My aim was a crystal with a minimum optical phonon frequency of 28 cm⁻¹, within 4 cm⁻¹, chosen from 8 crystals that contain arsenic. I calculated each candidate's minimum optical phonon frequency in turn with LDA in CP2K.

The table below lists the mean nearest-neighbour distance for every candidate, taken from earlier calculations.

```
candidate           mean nearest-neighbour distance (Å)
AlB3As4 (P-43m)                                    2.14
Ga2SbAs (P3m1)                                     2.49
Ga3In2As5 (I-4m2)                                  2.48
In2SbAs (P3m1)                                     2.67
Al3Ga3SbAs5 (P3m1)                                 2.45
Ga4AsN3 (P-43m)                                    2.04
Al3BAs2P2 (Pmm2)                                   2.27
Cd2AsBr (P3m1)                                     2.61
```

Earlier results for crystals that contain arsenic show that those with a larger mean nearest-neighbour distance mostly have a lower minimum optical phonon frequency, and I used this to guide my choice.

The search opens with Ga4AsN3, whose minimum optical phonon frequency turns out to be 131 cm⁻¹.

The result is above the target, so I picked Ga2SbAs, whose mean nearest-neighbour distance is larger at 2.49 Å. It gives 47 cm⁻¹.

Drawing a straight line through the last two results, I expect the target near a mean nearest-neighbour distance of 2.59 Å. The closest candidate left is Cd2AsBr, at 2.61 Å, which gives 28 cm⁻¹.

That meets the target of 28 cm⁻¹, so this crystal is the one.